Which of 12 crystals that contain copper has a volume per atom of 16.9 Å³, within 0.5 Å³? The volume per atom is calculated with r2SCAN in VASP 6.6.1, one candidate at a time.

We already know the mean atomic mass of all candidates. Here it is:

\begin{tabular}{lr}
\hline
candidate & mean atomic mass (u) \\
\hline
Ga2CuAgSe4 (I-4) & 78.34 \\
AlCdCuO3 (P3m1) & 41.82 \\
ZnCuAgSnTe4 (Ama2) & 108.24 \\
CuAu3Sn2Sb2 (P2/m) & 141.92 \\
Cu4Hg2GeSnSe8 (Amm2) & 92.40 \\
LaCuO3 (cubic perovskite) & 50.09 \\
Cu3SbSe4 (I-42m) & 78.54 \\
MgCu2S2 (I4/mmm) & 43.10 \\
InCuAu2Sn (P3m1) & 138.20 \\
In3Ni6Cu2Ag (P-6m2) & 77.63 \\
AlCuSe2 (R3m) & 62.12 \\
InNiCuPd (Pmmm) & 85.87 \\
\hline
\end{tabular}

The choice of candidates draws on a trend seen in crystals that contain copper. There, a higher mean atomic mass mostly goes with a larger volume per atom. The first calculation is for AlCuSe2. It yields 21.8 Å³. The result is too high. The next pick is AlCdCuO3, with a lower mean atomic mass of 41.82 u. It returns 10.6 Å³. Following a straight line through the last two points leads to a mean atomic mass of about 53.24 u. Among the remaining crystals, LaCuO3 is closest, at 50.09 u. It yields 11.3 Å³. The search ends here without a match. Judging by the results so far and the rule that guided the search, the wanted crystal should have a mean atomic mass between 50.09 u and 62.12 u. None of the untried candidates falls in that range. The closest result came from AlCuSe2, with 21.8 Å³.